Biaxial strain in the (010) plane as a means of setting the volume per atom of MnZnTe2 (Cm)

Calculations with PBE, run in GPAW 26.7.0, are used to locate the biaxial strain in the (010) plane at which the volume per atom of MnZnTe2 (Cm) comes to 30.16 Å³, with a tolerance of 0.05 Å³. Calculations are available at -0.75, 0, +0.75 and +1.5 % and at no other settings.

The search opens with a run at +0.75 %, which gives 30.26 Å³. With the current result too high, the next step follows from the fact that stretching a crystal usually gives it more volume. That step is 0 %, and its value is 30.00 Å³. Both 0 % and +0.75 %, adjacent in the list of settings, give results on opposite sides of the target of 30.16 Å³, and neither is close enough. The nearer is +0.75 %, with 30.26 Å³. Interpolating linearly between them gives about +0.46 %.